# Finding the biaxial strain in the plane normal to [001] that gives Ru (hcp) a chosen pressure

For Ru (hcp), a pressure of 5 GPa is targeted, with a tolerance of 1 GPa. The biaxial strain in the plane normal to [001] is varied, and each setting is calculated with r2SCAN in the unnamed plane-wave code. The search is restricted to -3, -2.5, -2, -1.5, -1 and -0.5 %, since runs are possible at these settings alone.

The initial setting is -0.5 %. It gives 2 GPa.

The value obtained so far was too low. It is known that stretching a crystal lowers the pressure in it. The next run therefore used -1.5 %, on the side this points to. It gave 8 GPa.

A linear estimate puts the target at roughly -1.00 %. The nearest setting, -1 %, gives 5 GPa.

This value is within the tolerance. The search ends after three runs.

The table below lists every run described above, in the order in which it was made.

| strain (%) | pressure (GPa) |
|---|---|
| -0.5 | 2 |
| -1.5 | 8 |
| -1 | 5 |